### Searching crystals that contain mercury for a given bulk modulus

Task: among 12 crystals that contain mercury, identify one whose bulk modulus is 66.1 GPa to within 0.8 GPa. The bulk modulus is obtained with Stillinger-Weber calculations in LAMMPS 22 Jul 2025, one crystal at a time.

From earlier calculations, the volumes per atom of the candidates are as follows.

| candidate | structure | volume per atom (Å³) |
|---|---|---|
| ZnHg3Te4 | Cm | 32.3 |
| HgZnTe2 | R3m | 30.9 |
| Cd2Hg5S7 | R3m | 25.0 |
| CdHg2SeS2 | Cmc2_1 | 26.0 |
| ZnCd4HgS6 | Cm | 24.0 |
| Hg4Te2SeS | P1 | 29.9 |
| Zn6CdHgS8 | P3m1 | 21.0 |
| Zn2Cd9HgS12 | Cm | 24.0 |
| HgTe | P6_422 | 31.3 |
| Zn2CdHg3Te6 | P3m1 | 31.8 |
| Zn2Cd3HgTe6 | P1 | 32.0 |
| Zn3HgTe3Se | R3m | 28.1 |

Earlier results for crystals that contain mercury show that those with a larger volume per atom mostly have a lower bulk modulus. This guides the choice. We begin with HgZnTe2, which gives 48.0 GPa. The value is too low. Moving to a smaller volume per atom, Cd2Hg5S7 (25.0 Å³) gives 66.3 GPa. Cd2Hg5S7 meets the target with 66.3 GPa, after two runs.